The aim is the biaxial strain in the (001) plane that brings the effective hole mass of PbF2 (Pnma) to 1.84 mₑ, within 0.02 mₑ. Calculations with PBEsol in VASP 6.6.1 answer this. Computations were restricted to 0, +1.2, +2.4 and +3.6 %.

Starting at 0 %, the result is 1.63 mₑ.

The first run, at the limit of the available settings, gave too low a value. Only the settings on one side are left, and +1.2 % is tried next: 1.72 mₑ.

A linear estimate from the last two runs puts the target at about +2.8 %. The nearest setting available is +2.4 %, which gives 1.83 mₑ.

The target of 1.84 mₑ is thus met within tolerance, after three runs.